Adjustment of biaxial strain in the (001) plane to reach a target volume per atom in Si11Sn (P-4m2)

Calculations with PBEsol in GPAW are used to find the biaxial strain in the (001) plane at which the volume per atom of Si11Sn (P-4m2) comes to 21.83 Å³, to within 0.04 Å³. Calculations are available only at 0, +1, +2 and +3 %.

A first calculation at 0 % yields 21.13 Å³.

The value obtained so far is too low. Since stretching a crystal usually gives it more volume, the next setting is +2 %, which gives 21.63 Å³.

A straight line through the last two runs reaches the target at about +2.8 %. The nearest available setting lies at +3 %, where the result is 21.84 Å³.

The value is thus close enough to the target of 21.83 Å³, and the search concludes.